# Selecting a crystal from crystals of space group Fm-3m that contain fluorine by its density

Which of 9 crystals of space group Fm-3m that contain fluorine has a density of 2.67 g/cm³, within 0.06 g/cm³? I calculate the density with PBEsol in VASP, one candidate at a time.

For every candidate, the mean atomic mass is known in advance and given below.

```
candidate  mean atomic mass (u)
Li6MgF8                   14.53
Cs2KCrF6                  47.09
YScF6                     30.98
Cs2YAgF6                  57.66
K2MnF6                    27.46
RbKMg2F6                  28.72
Rb2MnF6                   37.76
Na2MnF6                   23.88
K2LiMnF6                  25.41
```

Earlier results for crystals of space group Fm-3m that contain fluorine show that those with a higher mean atomic mass mostly have a higher density. I use this to choose the next candidate. First I calculate K2MnF6 and get 3.04 g/cm³. Above the target. A crystal with a lower mean atomic mass comes next, K2LiMnF6 with 25.41 u, giving 3.33 g/cm³. The rule of thumb fails for K2LiMnF6: its result is further from the target. So the mean atomic mass does not settle it, and I keep searching. Since the result is too high, Li6MgF8 is chosen next for its lower mean atomic mass of 14.53 u. The result is 2.67 g/cm³. This is the crystal I was looking for, so the search ends here.